Screening the ionisation energy of films that contain chlorine

The search covers 12 films that contain chlorine, looking for an ionisation energy of 4.59 eV with a tolerance of 0.10 eV. Each candidate is calculated separately with PBEsol in GPAW. Before these calculations, the geometries were relaxed with PBE.

The table below lists the band gap of every candidate, taken from earlier calculations.

```json
[
  {"candidate": "KCl(110)", "crystal structure": "CsCl type", "film": "8.1 Å", "band gap (eV)": 4.127},
  {"candidate": "TlCl(001)", "crystal structure": "rock salt", "film": "6.5 Å", "band gap (eV)": 3.281},
  {"candidate": "CsRbPtCl6(110)", "crystal structure": "F-43m", "film": "3.7 Å", "band gap (eV)": 2.197},
  {"candidate": "Li2BrCl(110)", "crystal structure": "P4/mmm", "film": "16.0 Å", "band gap (eV)": 5.342},
  {"candidate": "BaCl2(110)", "crystal structure": "fluorite", "film": "15.5 Å", "band gap (eV)": 4.755},
  {"candidate": "CsRbICl(11-20)", "crystal structure": "R3m", "film": "7.7 Å", "band gap (eV)": 3.358},
  {"candidate": "Cs2PbCl6(111)", "crystal structure": "Fm-3m", "film": "12.5 Å", "band gap (eV)": 1.525},
  {"candidate": "Tl2Ag2AsCl(100)", "crystal structure": "Pmn2_1", "film": "6.9 Å", "band gap (eV)": 0.829},
  {"candidate": "Li4Cl3F(10-10)", "crystal structure": "–", "film": "14 Å, F at the surface", "band gap (eV)": 5.700},
  {"candidate": "Cd2P3Cl(001)", "crystal structure": "C2/c", "film": "3.8 Å", "band gap (eV)": 1.572},
  {"candidate": "CsClO3(100)", "crystal structure": "Pmn2_1", "film": "16.4 Å", "band gap (eV)": 5.217},
  {"candidate": "LiYNCl(11-20)", "crystal structure": "R3m", "film": "7.0 Å", "band gap (eV)": 2.033}
]
```

Among films that contain chlorine, a larger band gap mostly goes with a higher ionisation energy, according to earlier results. The search uses this trend to pick the next candidate. The search opens with CsClO3(100), at 6.26 eV. A value that is too high calls for a smaller band gap, so CsRbPtCl6(110), whose band gap is 2.197 eV, is calculated next, giving 6.45 eV. Against the rule of thumb, the value for CsRbPtCl6(110) is further from the target than before. The band gap is therefore not all that counts, and further candidates follow. Since the result exceeds the target, the next choice is Tl2Ag2AsCl(100), whose band gap of 0.829 eV is smaller. It yields 4.54 eV. This is the crystal that matches 4.59 eV, found after three runs.